Selecting from gallium vacancies by defect formation energy

Among 16 gallium vacancies, the aim is to find a crystal with a defect formation energy of 8.6 eV, within 0.3 eV. Each candidate is calculated in turn, using SevenNet-l3i5 in SevenNet 0.13.0.

As a starting point, the workflow draws on earlier calculations of the outward shift of the neighbours, listed here for every candidate.

```
candidate    crystal structure                                                                defect  mean outward shift of neighbours (Å)
ScGaN2                    R-3m  Ga vacancy, +1% biaxial strain in the (0001) plane, cell of 27 atoms                                 0.158
TiGa2O5                   C2/c                                          Ga vacancy, cell of 31 atoms                                 0.205
AlGa5Se3S3                   –      Ga vacancy (next to 1 Al, 2 S and 1 Se), sheet, cell of 35 atoms                                -0.406
Ga3AlN4                   P3m1                            Ga vacancy (site 3 of 3), cell of 31 atoms                                 0.185
GaAl3N4                  Pm-3m                                          Ga vacancy, cell of 31 atoms                                 0.064
AlGa2In3N6                  Cm                            Ga vacancy (site 2 of 2), cell of 35 atoms                                 0.263
MgGa2O4                   Imma                            Ga vacancy (4-fold site), cell of 27 atoms                                 0.219
AlGaInN3                  P3m1                            Ga vacancy (site 2 of 2), cell of 35 atoms                                 0.245
AlGaBAs3                  P3m1                                          Ga vacancy, cell of 23 atoms                                -0.261
AlGaInP3                    Cm                                          Ga vacancy, cell of 35 atoms                                -0.178
Ga3InO6                     Cm                            Ga vacancy (site 1 of 3), cell of 29 atoms                                 0.357
AlGa3Sb2As2               Pmm2                            Ga vacancy (site 2 of 3), cell of 31 atoms                                -0.264
Ga4GeO8                   C2/m                            Ga vacancy (6-fold site), cell of 25 atoms                                 0.163
Al2Ga5Sb7                 Imm2                            Ga vacancy (site 2 of 3), cell of 27 atoms                                -0.259
LuGaO3                      Cm                            Ga vacancy (4-fold site), cell of 29 atoms                                 0.293
AlGa2P3                   P3m1                            Ga vacancy (site 2 of 2), cell of 23 atoms                                -0.204
```

Earlier results for gallium vacancies indicate that a larger outward shift of the neighbours mostly goes with a higher defect formation energy, and the workflow uses this to choose among the candidates.

The search starts with the Ga vacancy in AlGa5Se3S3, and the calculation gives 1.8 eV. With the last result too low, the Ga vacancy in ScGaN2 is chosen next for its larger outward shift of the neighbours of 0.158 Å. Its calculation gives 3.3 eV. This is too low, so the next candidate should have a larger outward shift of the neighbours. The choice is the Ga vacancy in Ga3InO6, whose outward shift of the neighbours is 0.357 Å, and it gives 8.7 eV. This crystal satisfies the target within the tolerance, which ends the search after three runs.